### Finding the biaxial strain in the (0001) plane that gives AlBSb2 (R3m) a target strain normal to the plane

This section finds the biaxial strain in the (0001) plane that gives AlBSb2 (R3m) a strain normal to the plane of -0.724 %. The tolerance is 0.080 %. MACE-MPA-0 calculations in MACE are used. Calculations can be done at -1, -0.5, +0.5 and +1 % only.

First run: -1 %, giving 0.808 %. So far the value is too high. We know that a crystal that is stretched in a plane usually gets thinner across it. The search therefore moves to +0.5 % and obtains -0.393 %. A straight line through the last two runs reaches the target at about +0.91 %. The nearest available setting is +1 %. It gives -0.771 %. The result meets the target of -0.724 % within the tolerance. The search ends after three runs.